To find which of 11 crystals of 5 elements came to a band gap of 0.53 eV, within 0.10 eV, candidates were calculated singly in VASP with PBEsol.

Below, each candidate is listed with its formation energy, taken from earlier calculations.

| candidate | structure | formation energy (eV/atom) |
|---|---|---|
| SrLi2TaNbO7 | P4/mmm | −2.84 |
| BaSrPb2HF7 | Amm2 | −2.75 |
| KCdCO3F | P-6m2 | −1.78 |
| MgCdSi4Sn2O12 | C2 | −2.37 |
| SrMgZrVO6 | F-43m | −2.76 |
| Al6Ag2AsP3Te4 | Fmm2 | −0.37 |
| Al3Ga2In4Sb3As6 | Cm | −0.18 |
| Al3Ga2InAs3P3 | P1 | −0.38 |
| MgZn2Cd3Se2S4 | P3m1 | −0.74 |
| CsBe2BO3F2 | R32 | −2.89 |
| ScAl4Ga2InO12 | Pm | −2.62 |

The choice of candidates followed earlier results for crystals of 5 elements, in which a higher formation energy mostly came with a smaller band gap.

The search began with BaSrPb2HF7, which gave 3.17 eV.

The result was too high, so a crystal with a higher formation energy was taken next: MgZn2Cd3Se2S4, whose formation energy is −0.74 eV/atom. It gave 1.29 eV.

To bring the value down, Al3Ga2In4Sb3As6 was calculated next, its formation energy being −0.18 eV/atom and thus higher. The result was 0.00 eV.

From the last two results, a straight line gave a formation energy of about −0.41 eV/atom for the target. Al3Ga2InAs3P3, at −0.38 eV/atom, was the nearest remaining crystal and gave 1.05 eV.

A straight line through the last two results put the target at a formation energy of about −0.28 eV/atom. Of the remaining candidates, Al6Ag2AsP3Te4 came nearest, at −0.37 eV/atom, and it gave 0.53 eV.

The crystal therefore met the requirement, and the search stopped here.